**Adjusting pressure to reach a target minimum direct gap in AlGaBN3 (Cm)**

This search looks for the pressure that brings the minimum direct gap of AlGaBN3 (Cm) to 2.939 eV within 0.010 eV. All runs use r2SCAN+D3(BJ) in VASP 6.6.1. We can run the calculations at 0, 4, 8 and 16 GPa, and at no other settings.

A first run at 0 GPa comes out at 2.796 eV. Too low at the extreme setting means the remaining settings are all on one side. The next run uses 4 GPa and returns 2.868 eV.

From the last two runs, a straight line puts the target at about 7.9 GPa. Closest to that is 8 GPa, with a result of 2.946 eV. The search is complete after three runs, since the value meets the tolerance.

The table below lists every run described above, in the order in which it was made.

| pressure (GPa) | minimum direct gap (eV) |
|---|---|
| 0 | 2.796 |
| 4 | 2.868 |
| 8 | 2.946 |